I search for the biaxial strain in the (0001) plane that brings the in-plane stress of Ti3Bi (P6_3/mmc) to 2.60 GPa ± 0.30 GPa, calculating with PET-OMAD-S in UPET 0.3.1. Runs are available at -2, -1, +1 and +2 % and at no other settings.

My first run is at -1 %. It gives -1.73 GPa. So far the result is too low. Because more stretching needs more tensile stress, the next run used +1 %. It gives 1.69 GPa. Drawing a straight line through the last two results puts the target near +1.5 %. At +2 %, the nearest setting, I obtain 3.23 GPa. I found no setting that works. The target of 2.60 GPa lies between the results for +1 % and +2 %, which are neighbours in the list, yet both miss the tolerance. Closest: +2 %, with 3.23 GPa. Linear interpolation puts the target near +1.6 %.